**Searching crystals that contain caesium for a crystal with the wanted effective hole mass**

The task is to find, among 14 crystals that contain caesium, one whose effective hole mass is 1.4 mₑ, within 0.1 mₑ. I calculate candidates one by one with PBEsol in VASP.

The table below lists the minimum direct gap of each candidate from earlier calculations.

\begin{tabular}{lrr}
\hline
candidate & structure & minimum direct gap (eV) \\
\hline
Cs2Zr2Au2PN3 & Fmm2 & 0.7 \\
CsZnSb & P-6m2 & 0.5 \\
CsRbAgAsCl6 & F-43m & 2.2 \\
CsMgSb & P4/nmm & 0.8 \\
Cs2Ge2Br3Cl3 & P4mm & 0.5 \\
CsLiH2O2 & Pm & 3.0 \\
Cs2HfS3 & P2\_1/m & 1.5 \\
Cs4GePb3Br12 & Im-3m & 1.1 \\
Cs4Br3Cl & Im-3m & 4.5 \\
CsNa2Sb & Heusler & 0.8 \\
Cs2SI3Br3 & R3m & 1.1 \\
Cs2SeI3Br3 & R3m & 1.3 \\
Cs2Sn2Br3Cl3 & P-4m2 & 0.4 \\
CsAu3Se2 & P-3m1 & 1.8 \\
\hline
\end{tabular}

Earlier results for crystals that contain caesium show that those with a larger minimum direct gap mostly have a larger effective hole mass, and I use that to guide the choice.

First comes Cs2HfS3. Its effective hole mass is 0.8 mₑ.

That is too low, so I take a crystal with a larger minimum direct gap next: CsLiH2O2, whose minimum direct gap is 3.0 eV. It gives 1.4 mₑ.

This meets the target 1.4 mₑ within the tolerance, and the search ends with this crystal.